**Adjusting the pressure to obtain a given lattice parameter c in HfGeO3 (Amm2)**

The aim here is to find the pressure that gives HfGeO3 (Amm2) a lattice parameter c of 5.93 Å within 0.01 Å. All calculations were done with PBE in VASP. Only 0, 3, 6 and 9 GPa can be used as settings.

The first run, at 0 GPa, gives 6.06 Å. At this point the result was too high. It is known that pressure usually shortens the lattice parameters, so the next run used 3 GPa and gave 5.99 Å. A straight line through the last two runs reaches the target at about 5.6 GPa. The nearest available setting is 6 GPa, which gives 5.93 Å. The value is within the tolerance, so the search was complete after three runs.